### Finding the pressure that gives MgHgCl4 (P-4m2) a wanted band gap

We want to find the pressure at which MgHgCl4 (P-4m2) attains a band gap of 4.06 eV, to within 0.08 eV. This is done with a series of calculations using G0W0@PBE in ABINIT. It should be kept in mind that the geometries come from a prior relaxation with PBE+D3(BJ). In answering it, we can draw only on calculations at 0, 1, 2 and 4 GPa, the settings at which runs are possible.

Starting at 0 GPa, we obtain 4.28 eV.

An extreme setting was used for the first run, and the value it produced is too high. This leaves settings on one side only, and the natural next step is 2 GPa. That run gives 3.76 eV.

Drawing a straight line through the two latest results, we expect the target near 0.8 GPa. We therefore run at 1 GPa, the closest setting available, and obtain 3.89 eV.

Although the target of 4.06 eV lies between the results for 0 GPa and 1 GPa, which are neighbours among the available settings, neither result is within the tolerance, so no setting meets the requirement. The nearest is 1 GPa, giving 3.89 eV. Interpolating linearly between the two suggests that the target would be reached at roughly 0.6 GPa.